Volume per atom of Pb2SeS (R-3m) as a function of strain along [1-100] under uniaxial stress

At what strain along [1-100] under uniaxial stress is the volume per atom of Pb2SeS (R-3m) equal to 26.843 Å³, within 0.010 Å³? PBEsol calculations in GPAW give the answer. The search is limited to -0.8, 0, +0.8 and +1.6 %, as runs at other settings are not possible.

The first run, at 0 %, gives 26.912 Å³. -0.8 % comes next, because stretching a crystal usually gives it more volume and the value so far is too high. It gives 26.837 Å³. This meets the target of 26.843 Å³ within the tolerance, and the search ends after two runs. By interpolation, 26.843 Å³ itself corresponds to about -0.736 %.